### Locating a crystal with a specified density among crystals that contain ruthenium

Among 14 crystals that contain ruthenium, a crystal with a density of 8.7 g/cm³, within 0.2 g/cm³, was sought. Candidates were calculated one after another with PBE in GPAW.

Each candidate's mean atomic mass was available in advance and is shown in the table below.

| candidate | mean atomic mass (u) |
|---|---|
| LiIn2Ru (Heusler) | 84 |
| Co6RuW (P-6m2) | 80 |
| LiZn2Ru (Heusler) | 60 |
| Ru11Mo (Pmm2) | 101 |
| AlCoCuRu (F-43m) | 63 |
| Zr4Pt3RuSi4 (Pm) | 97 |
| Ru4SiGe (P-6) | 84 |
| MgRuP2 (R3m) | 47 |
| RuSb2 (Pnnm) | 115 |
| RuWO4 (Pmmm) | 58 |
| TiNiRuSi2 (I-4m2) | 53 |
| MgRuSb2 (R3m) | 92 |
| RuMoSi (half-Heusler) | 75 |
| Ru2SnSeS2 (Pc) | 77 |

Among crystals that contain ruthenium, earlier results had shown that a higher mean atomic mass was mostly accompanied by a higher density. I used this to choose the next candidate.

For the first candidate, MgRuSb2, the calculation gave a density of 6.1 g/cm³. As the result lay below the target, RuSb2 was taken next for its higher mean atomic mass of 115 u, and it gave 8.8 g/cm³. This was the crystal that had been sought, and the search ended there.